## Searching crystals of space group P2/m for a target density

The task is to find a crystal with a density of 5.87 g/cm³, within 0.10 g/cm³, among 12 crystals of space group P2/m. Calculations run one by one with PBEsol in the unnamed code.

Candidates and their known mean atomic mass:

```
candidate,mean atomic mass (u)
TiV3O8,27
TaNb3O8,49
Zn4Te2SeS,78
AlInCu2O4,42
InAgPBr,83
VMoC,53
ScNbMo2,82
TiTa3O8,60
TiNb3O8,38
SrCu2N2,49
Fe3Co2Ni7,58
Cr3CoAs4,64
```

For crystals of space group P2/m, earlier results link mean atomic mass and density. A higher mean atomic mass mostly means a higher density. The next candidate is chosen on that basis.

First: TiNb3O8. Result: 5.55 g/cm³. Too low. So the next pick has a higher mean atomic mass. AlInCu2O4, with 42 u, gives 5.90 g/cm³. This is the crystal the search was for. The search ends.